The aim is to find, among 15 crystals that contain gallium, one with a band gap of 1.741 eV to within 0.090 eV. Candidates are calculated one after another using r2SCAN in VASP. The calculations start from structures previously relaxed with PBE. The mean atomic mass is already known for every candidate and is listed below.

```
candidate            mean atomic mass (u)
Mn3GaFe3Ge (P4mm)                    59.3
GaTe (I4/mcm)                        98.7
Mn2AlGa2 (Cmmm)                      55.3
ScGaN2 (Cm)                          35.7
Ga3In4BN8 (Pm)                       49.5
AlGa4P5 (Imm2)                       46.1
AlGa2In2N5 (C222_1)                  46.6
Sc2GaInN4 (C2)                       41.3
Sc3Ga2InN6 (C2)                      39.4
AlGaIn2Sb4 (Fmm2)                   101.7
GaIn2Sb2As (Imm2)                   103.0
AlGaIn2Sb4 (R3m)                    101.7
Al3GaIn2P6 (Cm)                      47.2
Y2GaBN4 (Cm)                         39.3
GaAgAu2 (P-6m2)                     142.9
```

Previous results show a trend within crystals that contain gallium: a higher mean atomic mass mostly goes with a smaller band gap. The search uses this to choose.

1. The search starts with Mn3GaFe3Ge, whose band gap is found to be 0.000 eV.
2. This is too low, so a crystal with a lower mean atomic mass comes next: ScGaN2, whose mean atomic mass is 35.7 u. It gives 2.900 eV.
3. A straight line through the last two results places the target at a mean atomic mass of about 45.1 u. Of the remaining candidates, AlGa4P5 comes closest (46.1 u), and it gives 1.899 eV.
4. Joining the last two results by a straight line gives a mean atomic mass of roughly 47.7 u for the target. With a mean atomic mass of 47.2 u, Al3GaIn2P6 is the closest of those left, and its result is 1.757 eV.

With this value inside the tolerance, the search is complete after four runs.